## Searching among crystals of space group Pmmn for a chosen mean nearest-neighbour distance

This search covers 13 crystals of space group Pmmn. The aim is a mean nearest-neighbour distance of 1.6905 Å, within 0.0500 Å, calculated with PET-MAD-S 1.6 in UPET 0.3.1, one crystal after another. The table below gives the mean atomic mass, known in advance, for each candidate.

| candidate | mean atomic mass (u) |
|---|---|
| V2O5 | 26.0 |
| TiV | 49.4 |
| Ag3Sb | 111.3 |
| OsB2 | 70.6 |
| Zr2SiC | 55.6 |
| ZrSnO4 | 45.7 |
| RuC2 | 41.7 |
| ZrHfGe2 | 103.7 |
| ZrTi | 69.5 |
| HfTiN2 | 63.6 |
| CdZnS2 | 60.5 |
| HfTiO4 | 48.4 |
| HfTiC2 | 62.6 |

Earlier results for crystals of space group Pmmn show that those with a higher mean atomic mass mostly have a larger mean nearest-neighbour distance. This guides the choice of candidates.

We start with ZrTi and get 3.0442 Å.

The result lies above the target. Next is V2O5, whose mean atomic mass is lower (26.0 u), and it yields 1.6871 Å.

That settles it. This crystal is the one sought, found after two runs.